# Searching among films with (11-20) faces that contain nitrogen for a given electron affinity

Which of 9 films with (11-20) faces that contain nitrogen has an electron affinity of 4.5 eV, within 0.1 eV? To find out, the electron affinity is calculated with WC in GPAW 26.7.0 for one candidate at a time. The crystal structures had been relaxed beforehand with PBE.

Earlier calculations give the band gap of each candidate, as listed in the following table.

| candidate | crystal structure | film | band gap (eV) |
|---|---|---|---|
| AlBPN(11-20) | P3m1 | 9.5 Å | 1.58 |
| LiYNCl(11-20) | R3m | 7.0 Å | 2.00 |
| CdSiN2(11-20) | R3m | 9.5 Å | 0.33 |
| Ga3AlN4(11-20) | P3m1 | 6.4 Å | 1.96 |
| GaInAsN(11-20) | R3m | 3.8 Å | 1.78 |
| B2PN(11-20) | R3m | 8.7 Å | 0.21 |
| GaAlN2(11-20) | R3m | 9.5 Å | 1.97 |
| AlGaPN(11-20) | R3m | 7.1 Å | 0.93 |
| In2PN(11-20) | P3m1 | 7.8 Å | 0.68 |

Among films with (11-20) faces that contain nitrogen, a larger band gap has mostly gone together with a smaller electron affinity in earlier results, and the search makes use of this. A first calculation, for GaInAsN(11-20), yields an electron affinity of 3.5 eV. Being too low, the value points to a smaller band gap. Accordingly, In2PN(11-20) (0.68 eV) is calculated next, giving 4.6 eV. This crystal is the one sought, and the search ends after two runs.